Search among crystals that contain cadmium for a target bulk modulus

This search runs through 8 crystals that contain cadmium one at a time, calculating the bulk modulus with PBE+D3(BJ) in the unnamed plane-wave code, until one gives 46.3 GPa within 1.0 GPa.

Known values of the mean nearest-neighbour distance, from previous calculations, for all candidates:

```
candidate           mean nearest-neighbour distance (Å)
CdPbI4 (R-3m)                                     3.122
MgCdI4 (C2/m)                                     2.935
CdSe (NiAs type)                                  2.840
ZnCd3Br2Cl6 (P3m1)                                2.638
CdCl2 (R-3m)                                      2.652
CdBiBrO2 (P2_1/m)                                 2.295
CdBiClO2 (P2_1/m)                                 2.256
Zn3CdBr2Cl6 (P3m1)                                2.548
```

The choice of the next candidate follows a trend from earlier results for crystals that contain cadmium: where the mean nearest-neighbour distance is larger, the bulk modulus is mostly lower.

1. Run 1: MgCdI4, with a bulk modulus of 17.6 GPa.
2. This is too low, so the next candidate has a smaller mean nearest-neighbour distance: ZnCd3Br2Cl6, with 2.638 Å. It gives 20.5 GPa.
3. Since the value is below the target, the search moves to a smaller mean nearest-neighbour distance. CdBiClO2, at 2.256 Å, yields 46.3 GPa.

With this result inside the tolerance, the crystal is identified and the search is complete after three runs.